# Which of the films that contain cadmium has the ionisation energy we want

You wanted to know which of the 12 films that contain cadmium has an ionisation energy of 5.459 eV, within 0.060 eV. Since the ionisation energy has to be calculated for one candidate at a time, I ran them one after another with PBEsol in GPAW 26.7.0. The table below lists the band gap of each candidate, taken from earlier calculations.

| candidate | crystal structure | film | band gap (eV) |
|---|---|---|---|
| Cd4Te2SeS(010) | Cm | 6.6 Å | 1.5 |
| ZnBe2CdTe3Se(010) | Cm | 6.2 Å | 1.5 |
| CdHgS2(11-20) | P3m1 | 4.1 Å | 1.9 |
| Cd2HgTe2Se(11-20) | P3m1 | 4.5 Å | 1.7 |
| BaCdAsF(100) | P4/nmm | 8.8 Å | 1.0 |
| CdSiTeC(11-20) | P3m1 | 3.9 Å | 1.4 |
| CdSO4(100) | Pmn2_1 | 9.8 Å | 2.9 |
| CsCdBr3(10-10) | P6_3/mmc | 13.2 Å | 3.0 |
| MgCdSe2(110) | I-42d | 12.7 Å | 1.9 |
| CdPbTeSe(11-20) | R3m | 6.4 Å | 1.6 |
| CdTe(10-10) | P3_121 | 17.0 Å | 0.5 |
| MgZnCdO3(11-20) | P3m1 | 5.0 Å | 1.5 |

For films that contain cadmium, earlier results show the band gap and ionisation energy mostly rise together: where the band gap is larger, the ionisation energy is mostly higher as well. That guided the choice. The search began with CdSO4(100), at 7.660 eV. That is too high, so next I took a crystal with a smaller band gap: CdSiTeC(11-20), whose band gap is 1.4 eV. It gave 5.271 eV. Being too low, the result pointed to a crystal with a larger band gap. That was Cd4Te2SeS(010), at 1.5 eV, with a result of 5.471 eV. That makes this crystal the one being looked for, and the search stops here.